One by one, 10 crystals of space group P-6m2 are calculated with PET-OMAD-S in UPET, with the goal of finding an elastic constant C44 of 13.4 GPa within 3.0 GPa.

Earlier calculations give the formation energy of each candidate, as listed in the following table.

```json
[
  {"candidate": "Ba2Cu2SbP", "formation energy (eV/atom)": -0.683},
  {"candidate": "Sc2CuSnN4", "formation energy (eV/atom)": -0.610},
  {"candidate": "Zr4AlCdC2", "formation energy (eV/atom)": -0.665},
  {"candidate": "SiGe", "formation energy (eV/atom)": 0.012},
  {"candidate": "Cu3AuSn4", "formation energy (eV/atom)": -0.106},
  {"candidate": "Sc2CuGeN4", "formation energy (eV/atom)": -0.624},
  {"candidate": "Sc2CuSiN4", "formation energy (eV/atom)": -0.841},
  {"candidate": "La2Y2Si3", "formation energy (eV/atom)": -0.377},
  {"candidate": "HfVN2", "formation energy (eV/atom)": -1.487},
  {"candidate": "NbW2CN2", "formation energy (eV/atom)": -0.698}
]
```

Among crystals of space group P-6m2, a higher formation energy has mostly gone together with a lower elastic constant C44 in earlier results, and the search makes use of this.

The search starts with Zr4AlCdC2, whose elastic constant C44 is found to be 44.5 GPa.

Since the value is too high, we move to a crystal with a higher formation energy, namely La2Y2Si3 at −0.377 eV/atom. Its result is 14.5 GPa.

The search thus ends with this crystal, which matches the target of 13.4 GPa within the tolerance. In total it took two runs.